We want the biaxial strain in the (100) plane at which the mean nearest-neighbour distance of Ti2TaWSi4 (Pmm2) comes to 2.633 Å, give or take 0.002 Å. Calculations with PET-OMat-S in UPET 0.3.1 should tell us. For this study, runs are limited to -2, -1, 0, +1 and +2 %, with nothing in between.

First up is 0 %, giving 2.621 Å. So far the result is too low. We know that stretching a crystal usually moves its atoms apart, so that points to +2 % as the next setting. It gives 2.646 Å.

A straight line through the last two runs reaches the target at about +1.0 %. The nearest available setting is +1 %, which gives 2.632 Å. That result is within the tolerance, which wraps up the search after three runs.